This memo describes a search for the strain along [010] under uniaxial stress at which K3Ca2SbO6 (Fddd) has a mean nearest-neighbour distance of 2.2310 Å, within 0.0010 Å. Each run is a calculation with PBEsol in VASP. Runs are possible at -3.6, -2.4, -1.2 and 0 % and at no other setting.

Starting at 0 %, the calculation gives 2.2436 Å. With the result too high, the choice of the next setting follows from the fact that stretching a crystal usually moves its atoms apart. Running -2.4 % gives 2.2312 Å. That is within the accepted range of the target, so the search finishes here.